PBEsol calculations in VASP are used to find, among 12 crystals that contain zirconium, one with a formation energy of −2.67 eV/atom. A result within 0.10 eV/atom counts as a match. Candidates are calculated one by one.

Earlier calculations give the mean nearest-neighbour distance of each candidate. They are listed below.

| candidate | mean nearest-neighbour distance (Å) |
|---|---|
| Mg4ZrGeO8 (I-4) | 1.8845 |
| Ca2ZrTiO6 (Fm-3m) | 2.1147 |
| ZrNb3O8 (Pmm2) | 1.9343 |
| ZrSiGeSnO8 (Pmmm) | 1.9134 |
| ZrTiN2 (Cm) | 2.1306 |
| Zr3HfS8 (P-4m2) | 2.5308 |
| ZrTi3Si4 (Pmc2_1) | 2.4994 |
| Zr3Nb2N5 (R-3m) | 2.2315 |
| ZrTiS4 (I-4) | 2.2809 |
| ZrNb3 (P2/m) | 2.8271 |
| ZrNi2Sb (P6_3/mmc) | 2.5812 |
| ZrHfO4 (Pmmm) | 2.0825 |

Earlier data on crystals that contain zirconium link the mean nearest-neighbour distance to the formation energy. A larger mean nearest-neighbour distance there mostly means a higher formation energy. This directs the search. First candidate: Zr3HfS8, with a formation energy of −1.39 eV/atom. The result is above the target. The next candidate should have a smaller mean nearest-neighbour distance. Zr3Nb2N5, at 2.2315 Å, gives −1.66 eV/atom. Above the target. The search turns to ZrNb3O8, whose mean nearest-neighbour distance is 1.9343 Å, a smaller value. Its result is −2.71 eV/atom. That is close enough to −2.67 eV/atom. This crystal is the one looked for.